**Target volume per atom of LiZnP (half-Heusler) reached through the share of P replaced by N**

At which share of P replaced by N does the volume per atom of LiZnP (half-Heusler) come to 14.1 Å³, within 0.3 Å³? This is determined with PET-OMAD-S in UPET. No settings other than 0, 25, 50, 75 and 100 % were considered in the runs.

The first calculation, at 50 %, results in 12.3 Å³. As the result is too low and its dependence on the setting is not yet known, 75 % is tried as a second point. It yields 10.9 Å³. A straight line through the last two runs reaches the target at about 18 %. The nearest available setting, 25 %, gives 13.9 Å³. With this, the tolerance is satisfied. In total, three runs were made.